## Adjusting biaxial strain in the (001) plane to set the minimum direct gap of AlAg2BS4 (I-4)

The question is at which biaxial strain in the (001) plane the minimum direct gap of AlAg2BS4 (I-4) equals 4.035 eV, to within 0.005 eV. It is answered by PBEsol0 calculations carried out in VASP. The crystal structures were relaxed beforehand with r2SCAN. Runs are available only at the following settings: -1.5, -0.75, 0, +0.75 and +1.5 %.

Starting at 0 %, the result is 3.990 eV. This is below the target. One run does not show in which direction to move, so a second run is made at -0.75 %. It gives 4.013 eV.

A straight line through the last two runs reaches the target at about -1.47 %. The nearest available setting is -1.5 %, which gives 4.036 eV. This is within the tolerance, and the search ends.